### Tuning the density of Sr2TiSnO6 (I4/m) by strain along [100] under uniaxial stress

Using MACE and MACE-MPA-0, a series of runs was performed on Sr2TiSnO6 (I4/m) to locate the strain along [100] under uniaxial stress at which its density equals 5.672 g/cm³ within 0.005 g/cm³. Calculations are available only at -1.6, -0.8, 0, +0.8 and +1.6 %.

The first run, at 0 %, gives 5.627 g/cm³. So far the value is too low. It is known that stretching a crystal usually lowers its density. The search therefore continues with -0.8 %, and the result is 5.650 g/cm³. A straight line through the last two runs reaches the target at about -1.57 %. The nearest available setting, -1.6 %, gives 5.672 g/cm³. This result is close enough to the target, within the stated tolerance, and the search ends at this point.

All of the runs discussed so far are collected in the table below, in chronological order.

```json
[
  {"strain (%)": 0, "density (g/cm³)": 5.627},
  {"strain (%)": -0.8, "density (g/cm³)": 5.650},
  {"strain (%)": -1.6, "density (g/cm³)": 5.672}
]
```